The question is which of 8 crystals that contain silicon has a minimum direct gap of 0.291 eV, within 0.060 eV. The minimum direct gap is calculated with GFN1-xTB in tblite, one candidate at a time.

The following table gives the volume per atom of the candidates. These values come from earlier calculations.

```
candidate  structure  volume per atom (Å³)
ZrSi4GeN8         Pm                11.967
Si9SnC2           P3                18.201
Si3C5          P-43m                 9.653
Si3Ge2            Cm                22.889
SiGe3          P-4m2                23.718
SiGe2           P3m1                23.468
Si4GeC5        I-4m2                11.461
Si3Ge2C5        P3m1                11.701
```

Earlier results for crystals that contain silicon show a trend. Those with a larger volume per atom mostly have a smaller minimum direct gap. This guides the choice of candidates.

The first candidate is Si4GeC5. Its minimum direct gap comes out as 2.292 eV. The last result is too high. A crystal with a larger volume per atom is next. This is SiGe2, with a volume per atom of 23.468 Å³. It gives 0.732 eV. Too high. The next pick is SiGe3, whose volume per atom is larger, at 23.718 Å³. It gives 0.271 eV. This crystal matches the target of 0.291 eV. The search is complete after three runs.